Finding a target ionisation energy among films that contain calcium

In this part I wanted to find out which of 10 films that contain calcium has an ionisation energy of 6.7 eV, within 0.2 eV. I calculated the ionisation energy for one candidate at a time with PBEsol in GPAW 26.7.0.

The table below lists the band gap of each candidate, taken from earlier calculations.

```json
[
  {"candidate": "CaCdF4(11-20)", "crystal structure": "R-3m", "film": "5.7 Å", "band gap (eV)": 3.830},
  {"candidate": "Ca3BN3(110)", "crystal structure": "P4/mmm", "film": "5.0 Å", "band gap (eV)": 0.905},
  {"candidate": "Ca6Pb4S5F10(11-20)", "crystal structure": "–", "film": "10 Å, Pb at the surface", "band gap (eV)": 2.236},
  {"candidate": "CaMgSi(001)", "crystal structure": "Pnma", "film": "8.2 Å", "band gap (eV)": 0.205},
  {"candidate": "Rb2CaH4(001)", "crystal structure": "I4/mmm", "film": "21.9 Å", "band gap (eV)": 2.994},
  {"candidate": "Ca2SF2(11-20)", "crystal structure": "–", "film": "10 Å, Ca at the surface", "band gap (eV)": 3.088},
  {"candidate": "CaHfO2F2(11-20)", "crystal structure": "R3m", "film": "5.5 Å", "band gap (eV)": 4.598},
  {"candidate": "Ba2Ca3Cl10(001)", "crystal structure": "–", "film": "10 Å, Ba at the surface", "band gap (eV)": 4.194},
  {"candidate": "CaHF(110)", "crystal structure": "half-Heusler", "film": "7.6 Å", "band gap (eV)": 3.989},
  {"candidate": "Ca2PbF6(10-10)", "crystal structure": "P-3m1", "film": "13.7 Å", "band gap (eV)": 4.672}
]
```

For films that contain calcium, earlier results suggest that the ionisation energy is mostly higher when the band gap is larger. I used this rule to pick candidates.

My first calculation was for CaMgSi(001), with a result of 2.7 eV.

Because the result was too low, I looked for a larger band gap and chose Ba2Ca3Cl10(001) at 4.194 eV. I got 5.4 eV.

This was too low, so I chose a crystal with a larger band gap next: Ca2PbF6(10-10), whose band gap is 4.672 eV. It gave 6.6 eV.

This crystal matches the target of 6.7 eV within the tolerance, which ended my search.